In this section, the pressure was sought at which the maximum zone-centre phonon frequency without LO shift of TiH2 (fluorite) reached 1329.8 cm⁻¹ to within 2.0 cm⁻¹. The runs were made with PBEsol in VASP 6.6.1. No settings other than 0, 2, 4 and 6 GPa could be used for the runs.

A first run was made at 0 GPa. It gave 1312.0 cm⁻¹.

The opening run sat at the limit of the available settings and fell short of the target. With every remaining setting lying on one side, 2 GPa followed and gave 1329.1 cm⁻¹. This result met the target of 1329.8 cm⁻¹ within the tolerance, which ended the search after two runs.